### Share of K replaced by Li that gives K (bcc) the wanted density of states near the Fermi level

For K (bcc), the density of states near the Fermi level depends on the share of K replaced by Li. This search finds the share of K replaced by Li that gives a density of states near the Fermi level of 0.634 states/eV per atom, within 0.008 states/eV per atom. The calculations are done with PBEsol in VASP 6.6.1. Only the settings 0, 25, 50 and 75 % are available for runs.

Run one uses 25 %. It yields 0.692 states/eV per atom.
The value is too high. One run is not enough to know which way to go. A second run at 50 % provides this. It gives 0.653 states/eV per atom.
The value approached the target but did not reach it. The setting is moved further, to 75 %. There the value is 0.614 states/eV per atom.
Between 50 % and 75 % there is no further setting to try. The target of 0.634 states/eV per atom falls between their two results, but both miss the tolerance. The best available setting is 50 %, which gives 0.653 states/eV per atom. A linear estimate puts the target at roughly 62 %.